### Tuning the mean nearest-neighbour distance of PtTe2 (CdI2 type) by pressure

At which pressure does PtTe2 (CdI2 type) have a mean nearest-neighbour distance of 2.6903 Å? Tolerance 0.0010 Å. Runs use r2SCAN+rVV10 in VASP. The available settings are 0, 1.5, 3 and 4.5 GPa. Nothing in between can be run.

First run at 0 GPa: 2.7044 Å. The result is too high. From physics, pressure usually brings the atoms closer together. So the search goes to 3 GPa. It gives 2.6899 Å. This is within the tolerance of the target. The search ends.